We seek, among 10 crystals of space group R3m that contain phosphorus, a crystal whose volume per atom is 22.84 Å³, to within 0.40 Å³. Candidates are calculated one after another with MACE-MPA-0 in MACE 0.3.16. The mean atomic mass of every candidate is already known. The table lists it.

| candidate | mean atomic mass (u) |
|---|---|
| Al5As4P | 46.56 |
| Ga5As4P | 67.93 |
| AlIn4Sb3P2 | 91.35 |
| GaB3SbP3 | 39.60 |
| Ga8As4P3N | 60.28 |
| Al2In3As4P | 72.91 |
| In5As4P | 90.48 |
| In7As6P | 91.73 |
| Ga5As2P2N | 57.44 |
| In5AsP3N | 75.60 |

Among crystals of space group R3m that contain phosphorus, a higher mean atomic mass has mostly gone with a larger volume per atom in earlier results. The search uses this to choose among the candidates. The search starts with Ga5As2P2N. The result is 20.06 Å³. The value lies below the target. A higher mean atomic mass is called for, and Al2In3As4P, at 72.91 u, gives 26.34 Å³. A linear estimate gives a mean atomic mass of about 64.29 u for the target. Of the candidates left, Ga5As4P lies closest, at 67.93 u. It gives 23.05 Å³. With this result the target is met within the tolerance. This crystal is the answer, and the search took three runs.